At which pressure does the minimum direct gap of Si3Ge3N8 (Cc) come to 4.38 eV, within 0.04 eV? This is determined here by calculations with r2SCAN, carried out in GPAW. Runs can be performed at 0, 5, 10 and 20 GPa, and at no settings in between.

A first calculation at 0 GPa returns 4.17 eV. The opening run sat at one end of the available settings, and the value it produced was too low. The remaining candidates all lie on one side, so 10 GPa comes next. Its result is 4.60 eV. According to a straight line through the previous two runs, the target lies at about 4.9 GPa. At 5 GPa, the setting closest to this, the calculation gives 4.40 eV. This is within the tolerance of the target, so the search ends here.